This study searches 10 crystals that contain zinc for a density of 4.2 g/cm³ within 0.1 g/cm³. Each candidate is evaluated in turn with revPBE+D3 as implemented in SIESTA.

The table below lists the previously known mean atomic mass of each candidate.

| candidate | structure | mean atomic mass (u) |
|---|---|---|
| ZnBe2CdTeSe3 | Cm | 70.0 |
| ZnCd2Hg2S5 | Imm2 | 85.2 |
| MgZn2Te2Se | P3m1 | 81.5 |
| MgZnO2 | P3m1 | 30.4 |
| ZnS | P6_3mc | 48.7 |
| ZnBe2CdTe4 | Cm | 88.3 |
| Zn2CdTe3 | C222_1 | 104.3 |
| ZnCdTe2 | P-4m2 | 108.2 |
| Zn3HgSe4 | P-43m | 89.1 |
| ZnHg3Se4 | P-43m | 122.9 |

Among crystals that contain zinc, previous calculations show that a higher mean atomic mass generally accompanies a higher density. The selection is informed by this correlation. For the first candidate, ZnHg3Se4, the calculated density is 7.7 g/cm³. With the value too high, a lower mean atomic mass is sought, and ZnS (48.7 u) is selected. It returns 4.1 g/cm³. The result agrees with 4.2 g/cm³ within the tolerance, so this crystal is the one sought.